### Matching a wanted density within a set of crystals that contain phosphorus

The target is a density of 3.534 g/cm³, within 0.200 g/cm³. There are 12 crystals that contain phosphorus to choose from. Each is calculated in turn with PET-OMat-S in UPET.

All candidates have a known mean atomic mass. The table gives these values.

| candidate | structure | mean atomic mass (u) |
|---|---|---|
| Al4GaP5 | I-4 | 33.3 |
| Zn3Cd3P4 | P-42m | 65.7 |
| Nb2PC | P6_3/mmc | 57.2 |
| Au3PTe4 | I-42m | 141.5 |
| Al3BSbP3 | P3m1 | 38.3 |
| Al4As3P | Pmm2 | 45.5 |
| AlBPN | Cm | 20.7 |
| Al5As2P3 | R3m | 37.8 |
| CrP | NiAs type | 41.5 |
| Al3SbAsP | Cm | 51.4 |
| Zn2SnSbP | P4mm | 80.4 |
| Cu3P | P6_3/mmc | 55.4 |

Among crystals that contain phosphorus, a higher mean atomic mass mostly goes with a higher density. This follows from earlier results and guides the search.

The search begins with Zn2SnSbP. Its density is 5.326 g/cm³. The value exceeds the target. Al3SbAsP, whose mean atomic mass is lower at 51.4 u, is calculated next. It gives 3.458 g/cm³. The result is close enough to the target of 3.534 g/cm³. This crystal is the answer, found after two runs.